**How to pick, from crystals that contain tungsten, a crystal with a given formation energy**

Our question is which of 12 crystals that contain tungsten has a formation energy of 0.18 eV/atom, allowing a tolerance of 0.03 eV/atom. We calculate the formation energy with r2SCAN in GPAW, one candidate after another. Before we start, it helps to look at what earlier calculations tell us. The following table gives the volume per atom for each candidate.

| candidate | structure | volume per atom (Å³) |
|---|---|---|
| TaRe2WP4 | Amm2 | 14.536 |
| TiTaWSi6 | P2 | 13.945 |
| NbWSi2 | R-3m | 16.302 |
| W2Mo5N7 | P-6m2 | 10.122 |
| WSi2 | I4/mmm | 13.480 |
| TiW | CsCl type | 15.920 |
| PtW3 | Pm-3n | 15.743 |
| ReW3 | Immm | 15.659 |
| TaNbW2C4 | P2/m | 10.741 |
| Co12W | Im-3 | 11.605 |
| W3Mo | Cu3Au type | 16.194 |
| WSi3C4 | P3m1 | 10.982 |

A helpful pattern comes from earlier results for crystals that contain tungsten: when the volume per atom is larger, the formation energy is mostly higher too. We use this to decide where to look.

We begin with PtW3, whose formation energy comes out as 0.05 eV/atom.

That falls short of the target, so we move to a larger volume per atom and calculate NbWSi2 (16.302 Å³). The result is 0.18 eV/atom.

Since this result falls within the tolerance, we have found the crystal that matches 0.18 eV/atom, after two runs.